**The density of Ge (Im-3m) as a function of pressure**

At which pressure does Ge (Im-3m) have a density of 4.11 g/cm³, within 0.04 g/cm³? Calculations with PBEsol in the unnamed plane-wave code provide the answer. Runs exist for -2, -1, 0, 0.3, 0.7, 1.5, 3, 5, 7.5 and 10 GPa and for no other settings, so the question has to be answered on this grid.

The first run, at 5 GPa, gives 4.57 g/cm³. Our current result is too high. We know from physics that pressure raises the density. This points to 0 GPa as the next setting, and the calculation gives 4.21 g/cm³. Drawing a straight line through the last two results, we expect the target near -1.39 GPa. We run the closest available setting, -1 GPa, and obtain 4.12 g/cm³. This is within the tolerance of the target, so the search ends here.